## Search over pressure for a target density in LaYCr2O6 (R3)

We look for the pressure that gives LaYCr2O6 (R3) a density of 6.13 g/cm³, to within 0.01 g/cm³, using PET-OMat-S in UPET. We can run the calculations only at 0, 2.5, 5 and 7.5 GPa.

Starting point 2.5 GPa. Result: 6.03 g/cm³. The current value is too low. Because pressure raises the density, the search continues with 5 GPa and gets 6.13 g/cm³. Target reached: 5 GPa gives 6.13 g/cm³. Total: two runs.